On the effective hole mass of crystals of space group P-3m1 and the choice of a crystal with a set value

Among 14 crystals of space group P-3m1, a crystal with an effective hole mass of 1.85 mₑ, within 0.06 mₑ, was sought by calculating the effective hole mass of one candidate after another with PBEsol in GPAW 26.7.0. Earlier calculations give the minimum direct gap for each candidate, as shown below.

| candidate | minimum direct gap (eV) |
|---|---|
| BaHfAs2O8 | 3.764 |
| Rb4TiPtCl12 | 1.830 |
| Sr3HfTi2O9 | 2.469 |
| Y2O3 | 4.558 |
| KAgCl2 | 2.598 |
| HfTi2O6 | 1.728 |
| Sc2Se3 | 1.794 |
| CsAu3S2 | 1.927 |
| KAgI2 | 2.277 |
| Li2AuCl3 | 1.858 |
| Sr3SeO2 | 1.837 |
| KAgBr2 | 2.222 |
| CaBe2As2 | 1.339 |
| Cs4CuRhC4 | 0.979 |

Earlier results for crystals of space group P-3m1 show that those with a larger minimum direct gap mostly have a larger effective hole mass, and this trend guided the choice.

1. The search begins with Sr3HfTi2O9, which gives 1.18 mₑ.
2. Since the value falls short of the target, the next candidate is BaHfAs2O8, whose minimum direct gap is larger at 3.764 eV. Its result is 1.88 mₑ.

Its result meets the target of 1.85 mₑ within the tolerance, which identifies it as the crystal sought.